The aim is to find the thickness of a film with (100) faces at which GaAlN2 (P-4m2) has a minimum direct gap of 2.71 eV (within 0.02 eV), using r2SCAN+D3(BJ) calculations carried out with the unnamed code. Runs are restricted to 4.7, 7.9, 11 and 14.1 Å.

A value of 1.96 eV is obtained in the first run, at 4.7 Å.

The first run was made at one end of the available range, and its result was too low. Only settings on one side of it therefore remain, and the next run uses 7.9 Å, which gives 2.62 eV.

Moving in the same direction but further, to 14.1 Å, yields 2.78 eV.

With the target enclosed by the values at 7.9 Å and 14.1 Å, an intermediate setting, 11 Å, is chosen, yielding 2.72 eV.

The result meets the target of 2.71 eV within the tolerance, which ends the search.